In this part I wanted to find out at which share of Pd replaced by Ru the bulk modulus of Pd (fcc) reaches 347.8 GPa, within 7.0 GPa. To answer this I ran calculations with PBEsol in VASP. The settings available to me were 0, 25, 50, 75 and 100 %, and no others.

My first run, at 75 %, gave 309.6 GPa. The first result was too low. To see which direction would bring it up, I also calculated at 100 % and got 344.1 GPa. So the answer is 100 %, where the value is 344.1 GPa. This took two runs.